**Finding a crystal with a chosen elastic constant C11 among crystals of space group R-3m**

This section searches 12 crystals of space group R-3m for an elastic constant C11 of 120 GPa, with a tolerance of 10 GPa. The elastic constant C11 is calculated for each candidate in turn, with PET-MAD-S 1.6 in UPET. The candidates and their mean nearest-neighbour distance, as found in earlier calculations, are as follows.

| candidate | mean nearest-neighbour distance (Å) |
|---|---|
| MgIn2As2 | 2.72 |
| Mo2P2O | 2.10 |
| CaGa2Sb2 | 2.71 |
| Y4Zn2CuIr | 2.99 |
| Sn2Pb3Se3S2 | 3.00 |
| Zr3Ge3N8 | 2.05 |
| Hf5CN4 | 2.26 |
| Bi4TeSe3 | 3.08 |
| ZnSnSe2 | 2.77 |
| LiAgH2 | 2.10 |
| CdPbTe2 | 3.11 |
| Ni3Sn2Te2 | 2.59 |

The choice is guided by a trend seen in earlier results for crystals of space group R-3m: those with a larger mean nearest-neighbour distance mostly show a lower elastic constant C11.

The search starts with Hf5CN4, whose elastic constant C11 comes out as 406 GPa. Since the value is too high, the search turns to a larger mean nearest-neighbour distance, choosing CdPbTe2 (3.11 Å). It gives 65 GPa. A linear estimate places the target at a mean nearest-neighbour distance of about 2.97 Å. The nearest candidate still available is Y4Zn2CuIr, with 2.99 Å, and its result is 122 GPa. Since the value is within the tolerance, this crystal is the answer, and no further crystals need to be checked.